## Finding the biaxial strain in the (110) plane that gives CdTe (rock salt) a target Fermi velocity

We determine the biaxial strain in the (110) plane at which the Fermi velocity of CdTe (rock salt) reaches 5.093 ×10⁵ m/s within 0.003 ×10⁵ m/s, using r2SCAN calculations in VASP. Runs are available at -1.5, -0.75, 0, +0.75 and +1.5 % and at no intermediate values.

Starting from 0 %, the result is 5.086 ×10⁵ m/s. This is too low, and one run does not indicate the direction, so a second run at +0.75 % follows. It gives 5.012 ×10⁵ m/s. The last step went the wrong way, so −0.75 %, on the other side, is next. It gives 5.094 ×10⁵ m/s. This lies within the tolerance of the target, so the search ends after three runs. An interpolation between the runs places the exact value of 5.093 ×10⁵ m/s near −0.656 %.